Picking a crystal by density from among crystals of three elements

The question here is which of 9 crystals of three elements has a density of 7.7 g/cm³, within 0.2 g/cm³. We calculate the density one candidate at a time with LDA in SIESTA 5.4.2.

To guide the choice we have the mean atomic mass for all candidates, as listed here.

| candidate | mean atomic mass (u) |
|---|---|
| ZrTe2S (P2_1/m) | 94.6 |
| Ti2SeS (Imm2) | 51.7 |
| In4As3P (Amm2) | 89.4 |
| Mo2Te3Se (Imm2) | 108.9 |
| Na5LiS6 (Amm2) | 26.2 |
| K2MgF4 (I4/mmm) | 25.5 |
| Mn2CrSi (Heusler) | 47.5 |
| Cd4HgSe5 (Imm2) | 104.5 |
| Al4CoPt (P4/mmm) | 60.3 |

Among crystals of three elements, earlier results show that a higher mean atomic mass mostly comes with a higher density. This guides which candidate we try next.

1. We start with Na5LiS6, and its density comes out as 2.1 g/cm³.
2. With the value below the target, Mo2Te3Se is tried next for its higher mean atomic mass of 108.9 u. The result is 7.7 g/cm³.

That settles it: this is the crystal we were looking for, found after two runs.